Which of 11 crystals that contain nickel reaches a mean nearest-neighbour distance of 2.528 Å, within 0.020 Å? We compute candidates one by one using PET-OMat-S in UPET 0.3.1.

Known beforehand for all candidates, the mean atomic mass is:

| candidate | mean atomic mass (u) |
|---|---|
| CoNi2Ge6 (I4/mmm) | 68.0 |
| Co10NiIr (P3m1) | 70.0 |
| Ni3P2O8 (P2_1/c) | 28.2 |
| Al2NiRu (Heusler) | 53.4 |
| FeNi4Pt2 (R-3m) | 97.3 |
| Y3AlNiS7 (P6_3) | 48.1 |
| CoNiSiGe (Pm) | 54.6 |
| K2NiF6 (Fm-3m) | 27.9 |
| AlNiCuAu (F-43m) | 86.5 |
| MnNi3 (P4/mmm) | 57.8 |
| Ni2CuMo (Heusler) | 69.2 |

Earlier results for crystals that contain nickel show that those with a higher mean atomic mass mostly have a larger mean nearest-neighbour distance. This guides the choice of candidates.

The calculation for Ni3P2O8, our first pick, gives 1.670 Å. Too low. We pick FeNi4Pt2 with a higher mean atomic mass of 97.3 u and obtain 2.528 Å. The result meets the target of 2.528 Å, so this crystal is the answer.